Finding the biaxial strain in the (0001) plane that gives Al2Co2Cu3 (R3m) a chosen density

We want the biaxial strain in the (0001) plane that brings the density of Al2Co2Cu3 (R3m) to 6.887 g/cm³. A deviation of up to 0.009 g/cm³ is accepted. The runs use PET-OMat-S, in UPET. Bear in mind that the runs are limited to -1, -0.5, 0, +0.5 and +1 %.

At 0 %, the starting point, the value is 6.936 g/cm³. The result so far is too high. Physics gives a guide here: stretching a crystal usually lowers its density. Following it, we choose +1 % and obtain 6.843 g/cm³. From the last two runs, a linear estimate gives roughly +0.53 %. The closest setting we can use is +0.5 %. There the value is 6.889 g/cm³. That is close enough to 6.887 g/cm³. The search stops after three runs.